We sought the strain along [010] under uniaxial stress at which the minimum direct gap of Ge2Bi2Te5 (Cm) reaches 0.724 eV, within 0.030 eV. The minimum direct gap was calculated with HSE06@PBE in GPAW. We took the structures from earlier relaxations with PBEsol. Only -3, -2, -1 and 0 % are available as settings for the runs.

The run at 0 % gives 0.524 eV.

The first run, at one end of the range of settings, gave a value below the target. All remaining settings lay on one side of it. We therefore ran -1 % next, which gave 0.604 eV.

The target was not yet reached, so we went on to -2 %. It gives 0.653 eV.

A straight line through the last two runs reaches the target at about -3.4 %. The nearest available setting is -3 %, which gives 0.790 eV.

No available setting reaches 0.724 eV within the tolerance. The two neighbouring settings -3 % and -2 % give results on either side of it. Of these, -3 % is closer, with 0.790 eV. Linear interpolation places the target at about -2.5 %.